### A crystal with a specified net spin moment per atom from among crystals of four elements

Among 11 crystals of four elements, we searched for one with a net spin moment per atom of 1.29 μB, within 0.05 μB, calculating one candidate at a time with VASP at the BLYP level. All calculations were carried out on structures that had been relaxed beforehand using PBEsol.

The density of states near the Fermi level of each candidate is known from earlier calculations and is listed in the following table.

\begin{tabular}{lrr}
\hline
candidate & structure & DOS within 0.2 eV of the Fermi level (states/eV per atom) \\
\hline
FeCoPtRh & Pmmm & 1.17 \\
KYCrO3 & Imm2 & 0.41 \\
FeCoPdIr & Pmmm & 1.08 \\
FeCoNiPt & Pmmm & 0.68 \\
MnFeNi5Ru & Pmm2 & 1.08 \\
MnFeNi5Ir & Pmm2 & 1.09 \\
ZnCoPb2S4 & P4/mmm & 0.56 \\
MnFeNi5Pd & Pmm2 & 0.75 \\
MnFeNi5Pt & Pmm2 & 0.80 \\
MnFeCo5Pt & Pmmm & 1.47 \\
Sr2ZrRuO6 & I4/m & 0.27 \\
\hline
\end{tabular}

For crystals of four elements, earlier results indicate that the net spin moment per atom is mostly larger where the density of states near the Fermi level is higher. We use this to guide the choice. The search starts with Sr2ZrRuO6, which yields a net spin moment per atom of 0.20 μB. The value lies below the target, and the next candidate, FeCoPtRh, has a higher density of states near the Fermi level of 1.17 states/eV per atom. It yields 1.27 μB. This crystal is therefore the one that was looked for, and the search ends after two runs.